At which strain along [1-100] under uniaxial stress does the band gap of Mo2SeS3 (P3m1) reach 0.670 eV, within 0.010 eV? I answer this with rev-vdW-DF2 calculations in CP2K. I could only run the calculations at -3, -1.5, 0, +1.5 and +3 %.

My first run is at 0 % and yields 0.776 eV. This is above the target, and one run does not show which way to move. A second run at +1.5 % gives 0.671 eV. This falls within the tolerance, so I ended the search.